The question considered here is which of 11 crystals of three elements reaches a mean nearest-neighbour distance of 2.84 Å to within 0.05 Å. Calculations in VASP with r2SCAN address it, candidate by candidate. For all candidates, the mean atomic mass is known in advance and is given below.

| candidate | structure | mean atomic mass (u) |
|---|---|---|
| WTeO6 | P6/mmm | 50.9 |
| Tl3AsS3 | R3m | 112.0 |
| SiGe5Sn2 | P3m1 | 78.6 |
| Ga3PN2 | R3 | 44.7 |
| AlB5N6 | R3 | 13.8 |
| CsAu3Te2 | P-3m1 | 163.2 |
| SnSiO4 | C222_1 | 35.1 |
| La2InCu2 | P4/mbm | 103.9 |
| LaCu2Ge2 | I4/mmm | 82.3 |
| Hf3TiN4 | Pmm2 | 79.9 |
| Ga2SeS2 | Imm2 | 56.5 |

Earlier results for crystals of three elements show that those with a higher mean atomic mass mostly also have a larger mean nearest-neighbour distance. This tendency guides the choice of candidates here. Starting with Ga3PN2, the calculated mean nearest-neighbour distance is 2.03 Å. To raise the result, a candidate with a higher mean atomic mass is selected, namely Tl3AsS3 (112.0 u). It yields 2.60 Å. The result is below the target, which points to a crystal with a higher mean atomic mass. For CsAu3Te2, with a mean atomic mass of 163.2 u, the value obtained is 2.84 Å. The result matches the target of 2.84 Å within the tolerance, so this crystal is identified as the one sought.